The task was to identify which of 16 crystals of space group I-42m that contain tellurium has an elastic constant C33 of 68 GPa within 1 GPa. The elastic constant C33 was computed successively for individual candidates with PBEsol in VASP 6.6.1.

For each candidate, the mean nearest-neighbour distance is already available from earlier calculations and is given in the table below.

```
candidate	mean nearest-neighbour distance (Å)
Mg2AlAgTe4	2.69
Zn2AlAuTe4	2.64
AlCd2AgTe4	2.69
InAgHg2Te4	2.77
Li2HgSiTe4	2.61
AlCd2CuTe4	2.64
Cu2HgGeTe4	2.59
Zn2AlAgTe4	2.64
AlCd2AuTe4	2.69
In4GeSb2Te	2.71
K2HgSnTe4	3.00
TlAgHg2Te4	2.78
ZnCu2GeTe4	2.56
Cu3SbTe4	2.57
In4GeP2Te	2.62
Na2CdSnTe4	2.96
```

Earlier results establish a tendency within crystals of space group I-42m that contain tellurium: those with a larger mean nearest-neighbour distance mostly have a lower elastic constant C33. The candidates were chosen with this in mind.

1. The first candidate, Li2HgSiTe4, gives an elastic constant C33 of 35 GPa.
2. The value lies below the target. The next candidate, ZnCu2GeTe4, has a smaller mean nearest-neighbour distance of 2.56 Å and gives 75 GPa.
3. Linear estimation from the two most recent results points to a mean nearest-neighbour distance of about 2.57 Å. Among the remaining crystals, Cu3SbTe4, with 2.57 Å, is closest and gave 73 GPa.
4. With the value above the target, the search moved to Cu2HgGeTe4, a crystal with a larger mean nearest-neighbour distance (2.59 Å), which gives 69 GPa.

With the tolerance met, this crystal is identified as the one sought.